Here the question is at which biaxial strain in the (001) plane the volume per atom of Ti3TaSi4 (Pmmm) comes to 15.05 Å³ (within 0.02 Å³). Calculations with r2SCAN in VASP provide the answer. Runs are available at -0.8, 0, +0.8 and +1.6 % and at no other settings.

The first run, at 0 %, gives 14.82 Å³.

The value so far is too low. Since stretching a crystal usually gives it more volume, the next run moved to +0.8 %, which gave 14.94 Å³.

The linear estimate based on the last two runs is about +1.53 %. Running at +1.6 %, the nearest setting on offer, gives 15.06 Å³.

This meets the target of 15.05 Å³ within the tolerance, which concludes the search.